Screening crystals that contain silicon by their band gap

Our goal is a band gap of 6.90 eV, within 0.20 eV, and the candidates are 17 crystals that contain silicon. Each is calculated separately with PBE0 using VASP 6.6.1. The structures used here were not relaxed with the same method but had been relaxed beforehand with PBE. The mean atomic mass is already known for every candidate, and the table below lists it.

<table>
<tr><th>candidate</th><th>structure</th><th>mean atomic mass (u)</th></tr>
<tr><td>La3Si2N3O4</td><td>Immm</td><td>48</td></tr>
<tr><td>Al2SiO5</td><td>P-1</td><td>20</td></tr>
<tr><td>SnSiO4</td><td>P2</td><td>35</td></tr>
<tr><td>Si4SnC5</td><td>I-4m2</td><td>29</td></tr>
<tr><td>TiSi3O8</td><td>C2</td><td>22</td></tr>
<tr><td>CdSi2PbO7</td><td>C2</td><td>44</td></tr>
<tr><td>TiSi3O8</td><td>P-4</td><td>22</td></tr>
<tr><td>HfSi2GeO8</td><td>P-1</td><td>36</td></tr>
<tr><td>Si5Ge3</td><td>C2/c</td><td>45</td></tr>
<tr><td>HfSiO4</td><td>Cmmm</td><td>45</td></tr>
<tr><td>TiSiC2</td><td>P6_3mc</td><td>25</td></tr>
<tr><td>SiO2</td><td>P6_222</td><td>20</td></tr>
<tr><td>Mg8SiGe3</td><td>Pm-3m</td><td>37</td></tr>
<tr><td>MgCu2SiS4</td><td>Pmn2_1</td><td>38</td></tr>
<tr><td>Si3N4</td><td>Fd-3m</td><td>20</td></tr>
<tr><td>MgZnSi2N4</td><td>P2/m</td><td>25</td></tr>
<tr><td>SiSnSe4</td><td>P2</td><td>77</td></tr>
</table>

Since earlier results for crystals that contain silicon show that a higher mean atomic mass mostly goes with a smaller band gap, the mean atomic mass of each candidate serves as a guide in choosing which one to try.

Our first calculation is for CdSi2PbO7, and it returns a band gap of 3.19 eV. Being below the target, the result points toward a lower mean atomic mass, so we calculate Al2SiO5 (20 u) and find 7.95 eV. Because the last value is too high, the next candidate should have a higher mean atomic mass. Si4SnC5, at 29 u, is chosen and yields 2.64 eV. Because the last value is too low, the next candidate should have a lower mean atomic mass. TiSi3O8 (P-4), at 22 u, is chosen and yields 6.88 eV. With that, the search is over, since this crystal matches the target within the tolerance after four runs.